At what pressure does Zr2HfTiSe8 (R3m) reach a volume per atom of 20.661 Å³, within 0.070 Å³? I worked it out with MACE-MPA-0 calculations in MACE. For this I'm restricted to runs at 0, 2, 4 and 6 GPa.

My first run was at 6 GPa, which gives 20.226 Å³. At this point the value is too low. Since pressure lowers the volume per atom, I moved to 2 GPa, which gave 21.083 Å³.

Fitting a straight line to the last two points puts the target near 4.0 GPa, so I ran the closest available setting, 4 GPa, and got 20.633 Å³. That falls inside the tolerance, and the search took three runs in total.

For reference, this is the full list of runs, in the order they were done.

| pressure (GPa) | volume per atom (Å³) |
|---|---|
| 6 | 20.226 |
| 2 | 21.083 |
| 4 | 20.633 |